This search looks for the pressure that gives ScNbO4 (P-4m2) a mean nearest-neighbour distance of 1.9936 Å, with a tolerance of 0.0005 Å. All runs use PBEsol in Quantum ESPRESSO. The available settings are limited to 0, 3, 6 and 12 GPa.

At 3 GPa, the first result is 2.0012 Å. So far the value was too high. The next setting, 12 GPa, lies on the side indicated by the fact that pressure usually brings the atoms closer together. Its result was 1.9934 Å. This lies within the tolerance of the target, so the search ends.